The aim is a crystal with a minimum direct gap of 0.60 eV, within 0.08 eV, chosen from 8 crystals of space group Cm. Candidates are calculated one by one with LDA in CP2K 2026.2. From earlier calculations I already know the formation energy of each candidate:

| candidate | formation energy (eV/atom) |
|---|---|
| ZnSnO2 | -1.440 |
| Al3Ga2As2P3 | -0.502 |
| Sn4Se5S3 | -0.380 |
| AlCuI3Br | -0.853 |
| Sn2SeS3 | -0.446 |
| ScAl2InO6 | -2.980 |
| YScGa2N4 | -1.228 |
| ScAlGaN3 | -1.477 |

For crystals of space group Cm, I know from earlier results that the minimum direct gap mostly falls as the formation energy rises. Where I need a smaller minimum direct gap, I pick a candidate whose formation energy is higher. To begin, I calculate Al3Ga2As2P3 and obtain a minimum direct gap of 1.72 eV. Since the value lies above the target, I choose a crystal with a higher formation energy. This is Sn4Se5S3 (-0.380 eV/atom), which gives 0.55 eV. That is within the tolerance, so this is the crystal I was looking for.